## A search among single layers for a specified effective hole mass

This brief records a search among 9 single layers for an effective hole mass of 0.354 mₑ (tolerance 0.010 mₑ). Each candidate is calculated in turn with FLEUR at the LDA level. All calculations start from geometries previously relaxed with PBE.

For each candidate, the band gap has already been calculated. These values are as follows.

```
candidate    band gap (eV)
La2MnTe2Se2            0.6
AuCl                   2.2
SnSeS                  0.8
WTeSe                  1.3
HfSeS                  0.7
AuI                    2.0
MnBi2Te2Se2            0.4
BiSbI6                 2.2
AuBr                   2.0
```

The selection is guided by a trend seen in earlier results for single layers: those with a larger band gap tend to have a larger effective hole mass.

1. HfSeS is calculated first. Its effective hole mass is 0.196 mₑ.
2. Being too low, the last result points to a larger band gap. SnSeS, with 0.8 eV, is calculated next and gives 0.349 mₑ.

This crystal therefore meets the requirement, and the search concludes after two runs.